# Dependence of the volume per atom of NbSiC2 (P3m1) on the biaxial strain in the (11-20) plane

This section determines the biaxial strain in the (11-20) plane that brings the volume per atom of NbSiC2 (P3m1) to 12.585 Å³, to within 0.030 Å³, using PBE as implemented in the unnamed plane-wave code. Calculations are available only at the settings -1.2, 0, +1.2 and +2.4 %.

The search begins at 0 %, where the result is 12.361 Å³. It is established that stretching a crystal usually gives it more volume. Since the value so far is too low, the search moved to +1.2 %, where the calculation gave 12.564 Å³. This is close enough to the target of 12.585 Å³, and the search stops.